Sought: the pressure at which Sr2ZrTiO6 (P4/mmm) has a density of 5.290 g/cm³, within 0.020 g/cm³. Calculations with rigid-ion Morse in LAMMPS. Only the settings 0, 5, 10 and 15 GPa are available for runs.

Run 1 at 0 GPa: 5.157 g/cm³.

It is known that pressure raises the density. With the value too low, this favours 10 GPa, which gives 5.424 g/cm³.

A straight line through the last two results points to about 5.0 GPa. The nearest setting, 5 GPa, gives 5.297 g/cm³.

The search is complete after three runs, as this result lies within tolerance.